**Control of the band gap of LiCl (rock salt) by share of Cl replaced by Br**

The target is a band gap of 7.245 eV ± 0.070 eV for LiCl (rock salt). The required share of Cl replaced by Br is found from r2SCAN runs in GPAW. Calculations are available only at 0, 25, 50, 75 and 100 %.

The run at 50 % returns 6.423 eV. A second point is needed, as the value is too low and its trend unknown. At 100 %, it is 5.842 eV.

Reversing direction to 25 % yields 6.829 eV. The direction is right, the step too small. At 0 %, further on, the result is 7.276 eV. This satisfies the tolerance, and the search is complete after four runs.